## Finding the strain along [100] under uniaxial stress that sets the density of Fe3Co2Ni (Cmmm)

At which strain along [100] under uniaxial stress does the density of Fe3Co2Ni (Cmmm) reach 8.281 g/cm³, within 0.006 g/cm³? We answer this with PET-OMat-S calculations in UPET 0.3.1. The available settings are -3, -1.5, 0, +1.5 and +3 %. No other settings can be run.

The first run, at 0 %, gives 8.319 g/cm³. The current value is too high, and stretching a crystal usually lowers its density. We therefore try +1.5 % and get 8.284 g/cm³. That matches 8.281 g/cm³ within the tolerance, and the search is done.